Using SevenNet 0.13.0 with SevenNet-l3i5, we search for the share of In replaced by Al at which GaIn3O6 (R3) reaches a density of 5.586 g/cm³, within 0.100 g/cm³. Calculations are available only at the following settings: 0, 33.3, 66.7 and 100 %.

The search begins at 33.3 %, where the result is 6.358 g/cm³. This lies above the target. To learn which way the value moves, we add a run at 100 %, and it gives 4.519 g/cm³. A straight line through the last two runs reaches the target at about 61 %. The nearest available setting is 66.7 %, which gives 5.549 g/cm³. The result lies within the tolerance, so no further runs are needed.